Which biaxial strain in its plane yields the wanted band gap in MoO3 (single layer)

At what biaxial strain in its plane does the band gap of MoO3 (single layer) reach 3.48 eV, within 0.02 eV? Calculations with HSE06@PBE in GPAW answer this. The structures were relaxed beforehand with PBEsol. Calculations can be done for 0, +0.75, +1.5 and +2.25 % and for no other setting.

Start at 0 %. This gives 3.24 eV. The value from the first run is too low. That run used an extreme setting, so every remaining setting lies on one side. We try +0.75 % next and get 3.37 eV. A straight line through the last two results points to +1.38 %. The nearest setting we can use is +1.5 %. It gives 3.49 eV. Close enough to the target of 3.48 eV. The search ends after three runs.